Among 10 films that contain scandium, we seek one with an electron affinity of 3.5 eV to within 0.1 eV, calculating the electron affinity with PBEsol in VASP for one candidate at a time. The table below gives the mean nearest-neighbour distance of each candidate, taken from previous calculations.

| candidate | crystal structure | film | mean nearest-neighbour distance (Å) |
|---|---|---|---|
| YSc2N3(110) | I4/mmm | 6.9 Å | 2.2094 |
| ScZnAlO4(11-20) | R3m | 8.1 Å | 1.9083 |
| Sc2Al4Ga3N9(010) | – | 14 Å, Sc at the surface | 1.9159 |
| ScAlTeC(11-20) | R3m | 3.8 Å | 2.2028 |
| ScInPN(11-20) | R3m | 3.8 Å | 2.1287 |
| Sc2AlN3(100) | C2/m | 13.8 Å | 2.0656 |
| ScAl3N4(010) | Cm | 4.8 Å | 1.8541 |
| Sc3In2N5(001) | – | 11 Å, In at the surface | 2.2297 |
| Sc2Al8O15(0001) | – | 11 Å, Sc at the surface | 1.8514 |
| Sc2Ge2Te3Se2(010) | Cm | 11.4 Å | 2.6768 |

Previous results for films that contain scandium reveal a positive correlation: those with a larger mean nearest-neighbour distance mostly exhibit a larger electron affinity. This informs the order of evaluation.

1. The first candidate, Sc2Al4Ga3N9(010), gives an electron affinity of 1.9 eV.
2. The result is below the target, so Sc3In2N5(001), with a larger mean nearest-neighbour distance of 2.2297 Å, is calculated next and gives 3.9 eV.
3. The last two results, joined by a straight line, point to a mean nearest-neighbour distance of about 2.1669 Å. Among the candidates left, ScAlTeC(11-20) is nearest, with 2.2028 Å, and gives 3.7 eV.
4. Since the result lies above the target, the next candidate should have a smaller mean nearest-neighbour distance. The choice is ScInPN(11-20) (2.1287 Å), giving 3.4 eV.

Agreement with 3.5 eV is achieved within the tolerance, identifying this crystal as the one sought.